At which biaxial strain in the (0001) plane does the maximum zone-centre phonon frequency without LO shift of LuF3 (P-3m1) come to 433 cm⁻¹, within 1 cm⁻¹? This is answered with calculations in VASP 6.6.1, using PBE. Calculations are available only at -1.2, 0, +1.2 and +2.4 %.

The first run is at 0 %. It gives 442 cm⁻¹. The value so far is too high. The direction of change is not yet known. A run at -1.2 % is made to find it. It gives 450 cm⁻¹. The last two runs define a straight line. That line meets the target at about +1.3 %. The next run is at the nearest available setting, +1.2 %, and gives 433 cm⁻¹. The result lies within the tolerance. The search took three runs in total.